Among 15 crystals of space group R-3m, one with an effective hole mass of 0.821 mₑ within 0.020 mₑ is sought. Each candidate is calculated separately using optB88-vdW in CP2K 2026.2.

Values of the band gap from earlier calculations are available for the candidates and are summarised below.

| candidate | band gap (eV) |
|---|---|
| LaTlTe2 | 0.9 |
| HfGeN2 | 0.5 |
| MgCN2 | 3.7 |
| CaCN2 | 3.5 |
| Ca2PCl | 1.7 |
| LiAlS2 | 2.6 |
| SrCN2 | 3.1 |
| Sr2PCl | 1.5 |
| NaInSe2 | 0.9 |
| SnPbI4 | 2.0 |
| CsLuS2 | 2.2 |
| LaTlS2 | 1.9 |
| CsBiS2 | 1.2 |
| LaTlSe2 | 1.5 |
| ZrIN | 0.7 |

Among crystals of space group R-3m, a larger band gap has mostly gone together with a larger effective hole mass in earlier results, and the choice was made accordingly.

Ca2PCl is calculated first. Its effective hole mass is 0.730 mₑ. Because the result is too low, LaTlS2 is calculated next, as its band gap of 1.9 eV is larger. It gives 0.392 mₑ. The rule of thumb fails for LaTlS2, whose result is further from the target. So the band gap is not the only relevant quantity. Since the value is too low, the next candidate should have a larger band gap. CaCN2 (3.5 eV) is chosen and gives 0.835 mₑ. Since the result agrees with 0.821 mₑ, this crystal is the one that was looked for.